Screening crystals of three elements for a specified linear thermal expansion coefficient at 300 K

Which of 12 crystals of three elements has a linear thermal expansion coefficient at 300 K of 10.96 ×10⁻⁶/K, within 0.50 ×10⁻⁶/K? To find out, the linear thermal expansion coefficient at 300 K was calculated for one candidate after another with PET-OMAD-S in UPET 0.3.1. The table below lists the bulk modulus of each candidate, taken from earlier calculations.

| candidate | structure | bulk modulus (GPa) |
|---|---|---|
| LuZrRu2 | Heusler | 160 |
| YNiSb | half-Heusler | 97 |
| SrPb3Se4 | Pm-3m | 47 |
| Sc4AsP3 | Pm-3m | 84 |
| Sc3AlN4 | I4/mmm | 214 |
| Ni3IrSi8 | Pm-3m | 161 |
| YPd2Sn | Heusler | 115 |
| ScCu2Si2 | I4/mmm | 123 |
| PdBiSe | P2_13 | 89 |
| NbFeSb | half-Heusler | 153 |
| YScN2 | P3m1 | 139 |
| Y4AsP3 | Pm-3m | 75 |

In earlier results for crystals of three elements, the bulk modulus and the linear thermal expansion coefficient at 300 K mostly move in opposite directions, with a higher bulk modulus going with a smaller linear thermal expansion coefficient at 300 K, and this guided the choice. For the first candidate, SrPb3Se4, the linear thermal expansion coefficient at 300 K is 20.97 ×10⁻⁶/K. The value is above the target, so the next candidate has a higher bulk modulus. This is NbFeSb (153 GPa), which gives 8.91 ×10⁻⁶/K. The last two results give a linear estimate of about 135 GPa for the bulk modulus. Among those left, YScN2 comes nearest at 139 GPa, and its result is 5.36 ×10⁻⁶/K. This is further from the target than before, despite the bulk modulus of YScN2, so the bulk modulus alone cannot guide the search. I carried on nonetheless. Since the result is too low, I moved to Sc4AsP3, whose bulk modulus is lower at 84 GPa, and this gives 12.30 ×10⁻⁶/K. Based on a straight line through the last two results, the bulk modulus needed is about 95 GPa. The closest remaining candidate is YNiSb (97 GPa), giving 10.64 ×10⁻⁶/K. As this falls within the tolerance, this crystal is the one sought, and no further crystals were examined.